**Finding the biaxial strain in the (001) plane that gives PbTiO3 (P4mm) the right density**

To settle which biaxial strain in the (001) plane yields a density of 7.816 g/cm³ for PbTiO3 (P4mm), within 0.010 g/cm³, a series of PBEsol calculations was run in Quantum ESPRESSO 7.5. Because runs can only be performed at -3, -2, -1 and 0 %, the question comes down to choosing among these settings.

To begin with, a run at 0 % gives 7.924 g/cm³.

The search began at the edge of the range, where the result turned out too high. That narrowed the options to settings on one side only, and the following run, with -2 %, gives 7.715 g/cm³.

On a linear estimate, the target lies at about -1.0 %. The nearest setting that can be used is -1 %, and it gives 7.810 g/cm³.

This is within the tolerance of the target value, so no further runs are needed.